The aim was to find the biaxial strain in the (001) plane at which the strain normal to the plane of MnCo2Si (Heusler) reached 1.38 %, within 0.20 %. This was done with PBEsol calculations in VASP. The calculations were restricted to the settings -1.6, -0.8, +0.8 and +1.6 %, and no other values were accessible.

The first run, at +1.6 %, gave -1.71 %. The value so far was too low. Since a crystal that is stretched in a plane usually gets thinner across it, the next run used -0.8 %, which gave 0.94 %. The result had moved towards the target but fell short, and the next run, at -1.6 %, gave 1.90 %. No setting met the tolerance. The neighbouring settings -1.6 % and -0.8 % bracketed the target of 1.38 %, and the nearer result came from -0.8 %, at 0.94 %. Linear interpolation between them placed the target at about -1.17 %.